Which of the crystals of space group Imm2 that contain tungsten has the required mean nearest-neighbour distance

This search goes through 12 crystals of space group Imm2 that contain tungsten one at a time, calculating the mean nearest-neighbour distance with SevenNet-l3i5 in SevenNet, until one reaches 2.716 Å within 0.030 Å. For all candidates the mean atomic mass is already available:

| candidate | mean atomic mass (u) |
|---|---|
| W4Si7Ge | 84 |
| HfTiW2Mo2 | 131 |
| WSi2C3 | 46 |
| TiTaWC3 | 75 |
| Ti2WMoCN | 67 |
| HfTa2W2C5 | 97 |
| HfWGeSnO8 | 57 |
| Ta3WN4 | 98 |
| Ta2W2Si7Ge | 83 |
| ZrHfNb2WN5 | 71 |
| W2MoSi4Ge2 | 80 |
| Pd3Rh5W | 113 |

Earlier results for crystals of space group Imm2 that contain tungsten suggest that the mean nearest-neighbour distance is mostly larger where the mean atomic mass is higher, and the search uses this as a guide. The first candidate is Ti2WMoCN, with a mean nearest-neighbour distance of 2.076 Å. Too low. A higher mean atomic mass should help, so Pd3Rh5W (113 u) comes next, giving 2.704 Å. This is the crystal sought, so the search ends here.